# Tuning the minimum direct gap of Na2TaNbO6 (R3) through the biaxial strain in the (0001) plane

The task is to find the biaxial strain in the (0001) plane at which Na2TaNbO6 (R3) has a minimum direct gap of 4.35 eV, within 0.01 eV. Calculations with PBE, run in Quantum ESPRESSO, provide the answer. The available runs cover -2, -1, 0, +1 and +2 % and nothing in between.

At 0 %, the first calculation yields 4.31 eV. The result lies below the target, and one run cannot tell whether to raise or lower the setting. A second run at -1 % probes this and gives 4.35 eV. This lies close enough to the target to end the search.